# Search among films with (10-10) faces for a wanted minimum direct gap

The aim is to identify, among 8 films with (10-10) faces, one with a minimum direct gap of 1.23 eV (within 0.03 eV), calculating candidates one after another with PBE in CP2K.

Earlier calculations provide the mean nearest-neighbour distance of each candidate, as given in the table below.

```
candidate     crystal structure                   film  mean nearest-neighbour distance (Å)
BP(10-10)                     –  8 Å, B at the surface                                1.904
ZnO(10-10)             wurtzite                  5.7 Å                                1.901
InN(10-10)             wurtzite                 12.3 Å                                2.145
HgSe(10-10)              P3_221                  8.7 Å                                2.540
InP(10-10)             wurtzite                  3.6 Å                                2.526
AlN(10-10)             P6_3/mmc                 11.4 Å                                1.897
CuCl(10-10)            wurtzite                  9.9 Å                                2.291
PtTe2(10-10)          CdI2 type                  3.5 Å                                2.686
```

Since, for films with (10-10) faces, a larger mean nearest-neighbour distance has mostly been found together with a smaller minimum direct gap, this trend served as a guide for the choice. First in line is PtTe2(10-10), yielding 1.03 eV. Since the value is below the target, the next choice is HgSe(10-10), whose mean nearest-neighbour distance is smaller at 2.540 Å. The result is 1.11 eV. Joining the last two results by a straight line gives an estimated mean nearest-neighbour distance of about 2.321 Å, and CuCl(10-10), with 2.291 Å, is the closest candidate left. Its result is 1.22 eV. Because this result lies within the tolerance, this crystal is the one sought, identified after three runs.